**Which of the crystals that contain phosphorus has the bulk modulus we are after**

Among 14 crystals that contain phosphorus, I looked for one with a bulk modulus of 99.3 GPa, within 2.0 GPa, calculating one at a time with PET-MAD-S 1.6 in UPET 0.3.1. From calculations done before, the volume per atom of each candidate is as follows:

```
candidate     structure  volume per atom (Å³)
Al4SbAsP2           R3m                  23.2
GaIn2Sb2P          P3m1                  29.8
Al4SbAs2P          Pmm2                  23.8
In7As3P4             Cm                  26.8
Al2In3As2P3         R3m                  24.6
Al3B2As3P2         Imm2                  18.1
B5As2P3              C2                  12.4
Ga5InP6              Cm                  21.1
Al5SbAs2P2           P1                  23.1
Lu2Sc2AsP3       I4/mmm                  20.3
Ni3Sn2P2           R-3m                  15.6
Sr3P2O8            R-3m                  12.8
Ga2SnPbAs2P2         Cm                  21.9
Cd2PI               R3m                  31.7
```

For crystals that contain phosphorus, previous results suggest that the volume per atom and the bulk modulus mostly move in opposite directions. Candidates with a larger volume per atom should therefore have a lower bulk modulus, and I chose on that basis.

1. I started with Al2In3As2P3, which gave 66.0 GPa.
2. The value was below the target. Going to a smaller volume per atom meant Al3B2As3P2, at 18.1 Å³, which gave 91.2 GPa.
3. A straight line through the last two results puts the target at a volume per atom of about 16.0 Å³. Of the candidates left, Ni3Sn2P2 comes nearest (15.6 Å³), and it gave 99.9 GPa.

That puts it within the tolerance, so I stopped the search with this crystal.